For La2AlFeO6 (R-3), the biaxial strain in the (0001) plane is sought at which the strain normal to the plane comes to 0.99 %, within 0.10 %. Each run is a calculation with PBE in the unnamed plane-wave code. The set of settings at which calculations were possible is limited to -1.5, -0.75, +0.75 and +1.5 %.

Calculated at -0.75 %, the value is 0.49 %. Given that the present result is too low, and given that a crystal that is stretched in a plane usually gets thinner across it, the appropriate next setting is -1.5 %. It gives 0.99 %. This lies within the tolerance around the target of 0.99 %, and the search ends after two runs.